Search of crystals that contain indium for a wanted Debye temperature

For 12 crystals that contain indium, the aim was to find one with a Debye temperature of 294.7 K, within 6.0 K. The Debye temperature was obtained one candidate at a time, with PBEsol in SIESTA.

The candidates are listed below together with their mean atomic mass, known from before.

```json
[
  {"candidate": "InPb (R-3m)", "mean atomic mass (u)": 161.01},
  {"candidate": "AgInTe2 (R-3m)", "mean atomic mass (u)": 119.47},
  {"candidate": "Sc2AlInN4 (C2/m)", "mean atomic mass (u)": 35.97},
  {"candidate": "AlInBi2 (R3m)", "mean atomic mass (u)": 139.94},
  {"candidate": "AlInAs2 (P-4m2)", "mean atomic mass (u)": 72.91},
  {"candidate": "TiInAu (half-Heusler)", "mean atomic mass (u)": 119.89},
  {"candidate": "KInSn (half-Heusler)", "mean atomic mass (u)": 90.88},
  {"candidate": "AlInBi2 (P-4m2)", "mean atomic mass (u)": 139.94},
  {"candidate": "La3InC (Pm-3m)", "mean atomic mass (u)": 108.71},
  {"candidate": "InCuTeS (R3m)", "mean atomic mass (u)": 84.51},
  {"candidate": "YIn3 (Cu3Au type)", "mean atomic mass (u)": 108.34},
  {"candidate": "AgInTe2 (I-42d)", "mean atomic mass (u)": 119.47}
]
```

Among crystals that contain indium, earlier results indicate that the Debye temperature is mostly lower where the mean atomic mass is higher. This served as a guide in the search.

The first candidate taken was TiInAu, and its Debye temperature came out as 267.6 K. Too low, so the search moved to a lower mean atomic mass, choosing AgInTe2 (I-42d) at 119.47 u. It gave 156.5 K. The rule of thumb did not hold for AgInTe2 (I-42d): its result lies further from the target. So more than the mean atomic mass counts, and further candidates were calculated. To bring the result up, KInSn was taken next, as its mean atomic mass of 90.88 u is lower. It gave 184.6 K. Too low a result was obtained, and the next candidate, AlInAs2, was picked for its lower mean atomic mass of 72.91 u. Its result is 295.0 K. This lies within the tolerance, and the search was stopped after four runs, with this crystal as the result.